This section finds the strain along [11-20] under uniaxial stress that gives NbN (WC type) a volume per atom of 10.734 Å³. The tolerance is 0.009 Å³. r2SCAN calculations in the unnamed code are used. Runs are possible only at -3, -2, -1 and 0 %.

The search begins at 0 %, which gives 10.860 Å³.

So far the value is too high. We know that stretching a crystal usually gives it more volume. The search therefore moves to -1 % and obtains 10.799 Å³.

Drawing a straight line through the last two results gives about -2.1 %. At -2 %, the nearest setting, the result is 10.735 Å³.

The result meets the target of 10.734 Å³ within the tolerance. The search ends after three runs.